For TiO2 (I4_1/amd), the strain along [001] under uniaxial stress is sought at which the maximum zone-centre phonon frequency without LO shift equals 596 cm⁻¹ to within 1 cm⁻¹. The calculations employ PET-OMat-S and were run in UPET 0.3.1. Runs are possible at -2.25, -1.5, -0.75 and 0 % and at no other settings.

The initial run was made at 0 % and produced 604 cm⁻¹. The first run used the setting at one end of the range, and its value came out too high. That leaves only the settings on one side, so −1.5 % is tried next. It gives 599 cm⁻¹. A straight line through the last two runs reaches the target at about −2.40 %. The nearest available setting is −2.25 %, which gave 596 cm⁻¹. The result is within the tolerance, so no further runs are required.